Using PBE in Elk, we search 12 crystals of three elements for one with an effective electron mass of 0.134 mₑ, allowing a deviation of 0.020 mₑ. Candidates are calculated one at a time. For the structure relaxation, r2SCAN was used, which is not the method behind the values shown here.

Earlier calculations give the minimum direct gap for every candidate, as shown in the following table.

```
candidate,structure,minimum direct gap (eV)
LaAgO2,R-3m,3.1
CdZnS2,R3m,1.3
Al2SbAs,P-4m2,0.7
ScAgO2,R-3m,2.8
AlIn3P4,P-43m,1.2
LuAgO2,R-3m,2.9
NaTaN2,R-3m,1.9
Mg2TeS,P4/mmm,1.3
LuYO3,P3m1,4.2
Cs2ClF,R-3m,5.0
InAgO2,R-3m,1.0
NaSbN2,R-3m,2.1
```

The choice of candidate is guided by earlier results for crystals of three elements, in which a larger minimum direct gap mostly came with a larger effective electron mass.

1. A first calculation for AlIn3P4 gives 0.103 mₑ.
2. The value lies below the target. We therefore choose a crystal with a larger minimum direct gap, namely CdZnS2 (1.3 eV), which gives 0.146 mₑ.

CdZnS2 meets the target with 0.146 mₑ, after two runs.